Among 10 crystals of four elements, the aim is to find one with an effective electron mass of 0.11 mₑ, within 0.02 mₑ. The effective electron mass is calculated with r2SCAN in VASP, one candidate at a time. The starting point is the minimum direct gap of each candidate, taken from earlier calculations. The table lists them.

<table>
<tr><th>candidate</th><th>minimum direct gap (eV)</th></tr>
<tr><td>ZrHf2GeO8 (P2)</td><td>4.416</td></tr>
<tr><td>ZrSi2GeO8 (P3)</td><td>5.304</td></tr>
<tr><td>MgPb2Te2Se (I4/mmm)</td><td>1.414</td></tr>
<tr><td>MgCdHg2Te4 (Pmm2)</td><td>0.640</td></tr>
<tr><td>ScAlIn2O6 (R3)</td><td>3.226</td></tr>
<tr><td>AlCuSeS (Cc)</td><td>1.904</td></tr>
<tr><td>YSc3In2N6 (Amm2)</td><td>1.303</td></tr>
<tr><td>RbAuH2S2 (Pm)</td><td>1.557</td></tr>
<tr><td>Al3InSb3As (Cm)</td><td>0.720</td></tr>
<tr><td>MgAg2SnS4 (I-42m)</td><td>0.967</td></tr>
</table>

Earlier results for crystals of four elements show that a larger minimum direct gap mostly goes with a larger effective electron mass. This trend guides the choice of candidates. The calculation begins with ZrHf2GeO8 and yields 1.20 mₑ. The result is above the target. Moving to a smaller minimum direct gap leads to MgCdHg2Te4, whose minimum direct gap is 0.640 eV. The calculation gives 0.06 mₑ. Drawing a straight line through the two latest results gives a minimum direct gap of roughly 0.806 eV. Among those left, Al3InSb3As lies nearest, at 0.720 eV. It yields 0.12 mₑ. It meets the target of 0.11 mₑ within the tolerance. The search ends after three runs.